Among 10 crystals that contain lutetium, I look for a shear modulus of 64.53 GPa within 2.00 GPa. Each candidate is calculated in turn with MACE-MPA-0 in MACE.

For each candidate, earlier calculations provide the formation energy, which I list below.

| candidate | structure | formation energy (eV/atom) |
|---|---|---|
| Lu2PN | P4/mmm | −1.41 |
| LuGaGe | P-6m2 | −0.48 |
| LuTaPb2O6 | R3 | −2.49 |
| LuScAl2O6 | P2_1/c | −3.26 |
| CeLu2H9 | P-3m1 | −0.61 |
| LuYAl2O6 | Imm2 | −3.45 |
| Lu4MgZnPd2 | R-3m | −0.55 |
| Lu3ScS4 | Pm-3m | −1.87 |
| CsLuCdS3 | Cmcm | −1.41 |
| LuMgHg2 | Heusler | −0.42 |

For crystals that contain lutetium, earlier results indicate that the shear modulus is mostly lower where the formation energy is higher. This guides my choice. I begin with LuMgHg2 and find a shear modulus of 25.12 GPa. The result falls short of the target. I therefore choose LuTaPb2O6, whose formation energy is lower at −2.49 eV/atom, and obtain 36.01 GPa. With the result below the target, I move to LuYAl2O6, whose formation energy of −3.45 eV/atom is lower. The calculation gives 82.91 GPa. Drawing a straight line through the two most recent results, I place the target at a formation energy of about −3.07 eV/atom. Among those left, LuScAl2O6 (−3.26 eV/atom) lies nearest and gives 66.61 GPa. For a target of 64.53 GPa, the results so far narrow the expected formation energy to the interval from −3.26 eV/atom to −2.49 eV/atom. None of the untried candidates lies within this interval, and the search therefore ends without a hit. The best result, obtained for LuScAl2O6, was 66.61 GPa.